Among 10 crystals of four elements, I looked for one with an effective hole mass of 1.86 mₑ, give or take 0.03 mₑ. Each candidate was calculated separately with PBE in PySCF. Structural relaxation was done separately, with PBEsol, before any of these values were calculated.

The table below lists the band gap of each candidate, as known from earlier calculations.

```
candidate    structure  band gap (eV)
CsGeBrCl2       P4/mmm            0.4
Y3Al2InN6         P3m1            1.4
Zr2SiGeO8           Pm            2.3
ScAlInN3          P3m1            1.7
LuZnAgP2          P3m1            0.4
RbPbI2Br        P4/mmm            1.0
Ge6Te2Se3S          Cm            0.3
Cs2Pb2BrCl5       Cmmm            1.8
HfTiPb2O6         P4mm            1.7
Al6SbAs2P3          C2            1.0
```

For crystals of four elements, earlier results suggest that those with a larger band gap mostly have a larger effective hole mass too. That helps narrow down which candidate to try.

Starting with Ge6Te2Se3S, the calculated effective hole mass is 0.09 mₑ. That's too low, so next is a crystal with a larger band gap: Zr2SiGeO8, at 2.3 eV. It gives 1.87 mₑ. It's within the tolerance, so this is the one. Total: two runs.